For Pd (fcc), we search for the thickness of a film with (110) faces that gives a mean nearest-neighbour distance of 2.7433 Å within 0.0030 Å. The calculations use PBE in CP2K. The available settings are 4.2, 7, 9.7 and 12.5 Å, and no others.

We start at 12.5 Å and obtain 2.7527 Å.

A first result above the target at the outermost setting leaves only one direction open. The search therefore turns to 7 Å and finds 2.7238 Å.

Since the results at 7 Å and 12.5 Å bracket the target, the next run is at 9.7 Å, between the two. It gives 2.7444 Å.

The result meets the target within the tolerance, and the search stops after three runs.